# Search over biaxial strain in the plane normal to [001] for a prescribed band gap in CsPbCl3 (cubic perovskite)

Calculations with PBEsol in the unnamed code were used to find the biaxial strain in the plane normal to [001] that brings the band gap of CsPbCl3 (cubic perovskite) to 1.95 eV within 0.01 eV. Within this data set, the setting takes the values 0, +0.6, +1.2, +1.8, +2.4 and +3 % only.

The search starts at 0 %, with a result of 1.83 eV. An end setting was used first and its value is too low. Only one side is left to search, and +1.2 % comes next, with 1.88 eV.

From a straight line through the previous two runs, the target is expected at about +2.88 %. The next run was therefore made at +3 % and gives 1.94 eV. This meets the target within the tolerance, so the search terminates.